The question is: what share of K replaced by Na brings the density of K2TeO3 (P-3) to 3.82 g/cm³, to within 0.01 g/cm³? The calculations use PBEsol in GPAW. Runs can be done at 0, 25, 50, 75 and 100 %, and at no other setting.

We start at 25 %. The result is 3.78 g/cm³.

Too low. A single run does not say which way to change the setting, so the next run is at 50 %. It gives 3.81 g/cm³. The value is close enough to the target of 3.82 g/cm³, so no further run is needed.